# Finding the crystal among films that contain zinc with the wanted ionisation energy

This search goes through 11 films that contain zinc looking for an ionisation energy of 5.22 eV, within 0.05 eV. We run PBE+D3(BJ) in VASP on one candidate at a time. For the geometry, we relied on structures relaxed earlier with PBEsol. We already have the band gap for all candidates from earlier work, as follows.

```
candidate         crystal structure                     film  band gap (eV)
Mg2Zn3S5(11-20)                 R3m                    7.7 Å          2.871
MgZnO2(110)                  P4/mmm                   10.6 Å          1.304
MgZn2CdS4(11-20)               P3m1                    9.8 Å          2.480
CdZnS2(11-20)                  P3m1                    5.9 Å          2.351
MgZnGe3O8(100)                    –  10 Å, Zn at the surface          3.135
Zn2SeS(11-20)                   R3m                    5.8 Å          2.179
ZnTe(10-10)                wurtzite                    3.7 Å          2.204
InGaZnO4(11-20)                 R3m                    8.3 Å          1.435
ZnCdTe2(110)                  I-42d                   11.1 Å          1.556
ZnCd2Te3(11-20)                P3m1                    9.0 Å          1.601
ZnHg2Te2Se(100)                Imm2                    6.6 Å          0.798
```

For films that contain zinc, past results suggest that a higher ionisation energy usually comes with a larger band gap. We pick candidates with that in mind.

The search opens with MgZnO2(110). Its ionisation energy is 4.46 eV. Since we fell short, the next candidate is Zn2SeS(11-20), whose band gap is larger at 2.179 eV. It comes out at 5.78 eV. Drawing a straight line through the two latest results, the target should sit at a band gap of roughly 1.808 eV. Among those left, ZnCd2Te3(11-20) is nearest at 1.601 eV. Its result is 5.23 eV. That matches the target of 5.22 eV, so this crystal is our answer and the search is done.